A search through crystals that contain antimony for a given shear modulus

Which of 10 crystals that contain antimony has a shear modulus of 30.7 GPa, within 0.8 GPa? We calculate the shear modulus for one candidate at a time. Each run uses PET-MAD-S 1.6+D3(BJ) in UPET 0.3.1. We start from known values. The table shows the mean nearest-neighbour distance of each candidate, taken from earlier calculations.

| candidate | mean nearest-neighbour distance (Å) |
|---|---|
| Bi2Sb2Se5S (C2/m) | 2.821 |
| In3SbAsP (P3m1) | 2.615 |
| Bi2Sb2Se3S3 (Cm) | 2.789 |
| Bi4Sb4TeSe6S5 (Pm) | 2.774 |
| Al4SbAs2P (Cm) | 2.433 |
| In4SbAs2P (Cm) | 2.607 |
| Ga3In3Sb2As2P2 (Pmm2) | 2.510 |
| BiSbBr6 (C2) | 2.826 |
| Sb2SeSI2 (Pmc2_1) | 2.742 |
| LiSbS2 (P-3m1) | 2.697 |

For crystals that contain antimony, earlier results link two properties. A larger mean nearest-neighbour distance mostly comes with a lower shear modulus. We pick candidates with this in mind.

We start with Al4SbAs2P. The result is 37.6 GPa. The last result is too high. We therefore try In4SbAs2P, whose mean nearest-neighbour distance of 2.607 Å is larger. This gives 24.4 GPa. The last two results give a linear estimate. The target should lie at a mean nearest-neighbour distance of about 2.524 Å. Among those left, Ga3In3Sb2As2P2 is closest at 2.510 Å. It yields 30.4 GPa. This is the crystal we were looking for. The search stops here.